### Determination of the share of Ta replaced by Nb that sets the density of Ta3CN2 (Amm2)

The aim is to find the share of Ta replaced by Nb at which Ta3CN2 (Amm2) has a density of 8.518 g/cm³, within 0.400 g/cm³. The density is calculated with PBE in CP2K. For this search, runs are limited to 0, 33.3, 66.7 and 100 %.

The search starts at 33.3 %, which gives 11.726 g/cm³.

The result exceeds the target, and one run gives no direction. The second run, at 66.7 %, yields 9.547 g/cm³.

Still short of the target, so the setting is pushed further to 100 %. Result: 7.413 g/cm³.

Neither 66.7 % nor 100 % reaches the tolerance, although the target of 8.518 g/cm³ lies between their results and the two settings are neighbours. The search therefore ends without a match. Closest: 66.7 %, with 9.547 g/cm³. By linear interpolation, the target would be reached at about 83 %.